# Adjustment of biaxial strain in the (001) plane to set the in-plane stress of Si2Ge3Sn (I-4m2)

The in-plane stress of Si2Ge3Sn (I-4m2) was to be brought to -3.9 GPa, within 0.4 GPa, by choice of the biaxial strain in the (001) plane. The runs used PBE in Quantum ESPRESSO. Only the settings -3, -1.5, +1.5 and +3 % were available for the runs.

The first run, at -1.5 %, gave -1.8 GPa.

The next setting, -3 %, was chosen on the side indicated by the fact that more stretching needs more tensile stress, as the value so far was too high. It gave -3.9 GPa. That met the target of -3.9 GPa within the tolerance, so the search stopped.